10 crystals of space group I4/mmm. Looking for a longitudinal speed of sound of 6.2 km/s (within 0.2 km/s). One calculation per candidate, PBE in Quantum ESPRESSO. Mean nearest-neighbour distance of the candidates, from earlier calculations:

| candidate | mean nearest-neighbour distance (Å) |
|---|---|
| Sc4AlN5 | 2.1496 |
| YSc2InN4 | 2.3246 |
| AgAuSn | 2.8180 |
| TiMo2 | 2.7042 |
| AuPdSn | 2.7910 |
| Na4BrCl3 | 2.8605 |
| ZrH2 | 2.0835 |
| Fe | 2.4208 |
| Sr4Sb2O | 2.8681 |
| Pb3SeS2 | 2.9931 |

For crystals of space group I4/mmm, a larger mean nearest-neighbour distance mostly goes with a lower longitudinal speed of sound. That is from earlier results. We use it to pick the next candidate.

Began with Pb3SeS2, which gives 3.4 km/s. This is below the target, so a crystal with a smaller mean nearest-neighbour distance is next: Fe, with 2.4208 Å. It gives 6.4 km/s. So this crystal meets the target of 6.2 km/s. Search finished after two runs.